**Setting the mean nearest-neighbour distance of LaYO3 (P3m1) through the biaxial strain in the (0001) plane**

The question is at which biaxial strain in the (0001) plane the mean nearest-neighbour distance of LaYO3 (P3m1) reaches 2.3256 Å, within 0.0006 Å. It is answered by calculations with PET-OMat-S in UPET 0.3.1. At settings other than -1.2, 0, +1.2 and +2.4 %, no runs could be done.

The calculation at 0 % serves as a starting point and gives 2.3326 Å.

It is known that stretching a crystal usually moves its atoms apart. With the current value too high, the search therefore moves to −1.2 %, where the result is 2.3260 Å.

This result is close enough to the target of 2.3256 Å, so the search stops here, after two runs in total.